Find one of 11 crystals of space group P2_1 whose mean nearest-neighbour distance is 2.0327 Å, within 0.0200 Å. You compute the candidates one after another using MACE-MPA-0 in MACE.

The table gives the mean atomic mass, already known, for every candidate.

```
candidate,mean atomic mass (u)
CoPtSi2,78
CoNiSi2,43
Ru2SiSn,87
Ru2SiC,61
Ru2SiGe,76
CoIrSiGe,88
CoIrGe2,99
Pd2TeSe3,96
YNbO4,41
NbMnSi2,51
Ru2SiPb,109
```

Past results for crystals of space group P2_1 guide the search. In these crystals a higher mean atomic mass mostly means a larger mean nearest-neighbour distance.

The search begins with Ru2SiC. The calculation yields a mean nearest-neighbour distance of 2.0833 Å.

The result lies above the target. You move to a lower mean atomic mass and pick CoNiSi2 (43 u), which yields 2.3333 Å.

The result for CoNiSi2 moves away from the target, against the rule of thumb, so the mean atomic mass is not all that counts. The search continues. To bring the value down, you take YNbO4, with a lower mean atomic mass (41 u), and obtain 2.0366 Å.

The value is close enough to 2.0327 Å, so this crystal is the answer.